For AlAs (zinc blende), the share of As replaced by P is sought that brings the mean nearest-neighbour distance to 2.371 Å, within 0.004 Å, using PBEsol calculations in the unnamed code. No setting other than 0, 25, 50, 75 and 100 % can be run.

At 25 %, the first run yields 2.414 Å. The value lies above the target. With one point the direction is unknown, so a second run follows at 75 %, giving 2.384 Å.

A straight line through the two latest results meets the target near 97 %, so the next run uses 100 % and gives 2.369 Å. That result meets the target of 2.371 Å within the tolerance. The search stops after three runs.